### Ionisation energy of Si (P6_3/mmc) as a function of thickness of a hydrogen-capped film with (0001) faces

For Si (P6_3/mmc), we searched for the thickness of a hydrogen-capped film with (0001) faces at which the ionisation energy equals 4.522 eV to within 0.010 eV, using PBE as implemented in VASP 6.6.1. Runs could be performed only at 6.4, 9.5, 12.7 and 15.9 Å.

We started at 9.5 Å, which gives 4.641 eV.

The value is above the target. Since one run alone cannot tell us which way to go, we tried 6.4 Å next and obtained 4.780 eV.

The last step went in the wrong direction, so the next run is on the other side, at 12.7 Å. It gives 4.569 eV.

The last step helped but was not large enough. A run further on, at 15.9 Å, gives 4.526 eV.

That result lies within the tolerance, so the search stops after four runs.